**Finding the strain along [001] under uniaxial stress that gives BaSb2 (P2_1/m) a wanted transverse strain**

For BaSb2 (P2_1/m) I look for the strain along [001] under uniaxial stress that brings the transverse strain to 0.7 % within 0.1 %. The runs are PBEsol calculations done in VASP. Calculations can be done at -2.4, -1.2, +1.2 and +2.4 % and at no other settings.

A first calculation at -1.2 % yields 0.4 %.
Because a crystal that is stretched in one direction usually shrinks across it, a value that is too low tells me which side to search. I choose -2.4 % and obtain 0.7 %.
This meets the target of 0.7 % within the tolerance, so no further run is needed.